A search over the biaxial strain in the (0001) plane for a desired static permittivity in HfAsI (P3m1)

This section seeks the biaxial strain in the (0001) plane for which HfAsI (P3m1) attains a static permittivity of 19.98, allowing a deviation of 0.08. The static permittivity is calculated with PBE+D3(BJ) using VASP 6.6.1. Runs were possible at -2, -1, 0, +1 and +2 % only, and the discussion below is confined to these settings.

A first run is made at 0 %, yielding 20.32.

The result is too high. Since one run alone does not indicate the direction in which to proceed, a further calculation follows at -1 %, which yields 20.81.

The straight line defined by the last two results crosses the target at roughly +0.7 %. The run at +1 %, the nearest setting, gives 19.96.

This lies within the tolerance, and the search therefore ends after three runs.